I wanted to find the pressure at which Nb2Mo2CN3 (P3m1) has a mean nearest-neighbour distance of 2.1625 Å (tolerance 0.0005 Å), so I ran Quantum ESPRESSO 7.5 with PBEsol at several settings. Any run I do has to be at one of 0, 1.5, 3, 4.5 and 6 GPa, as no other settings are possible.

I began with 0 GPa, which gave 2.1678 Å. The value so far was too high. Since pressure usually brings the atoms closer together, I knew which side to go to, and the next run at 3 GPa gave 2.1623 Å. Close enough to the target, so I stopped here. Exactly 2.1625 Å should be reached near 2.89 GPa, interpolating between the results.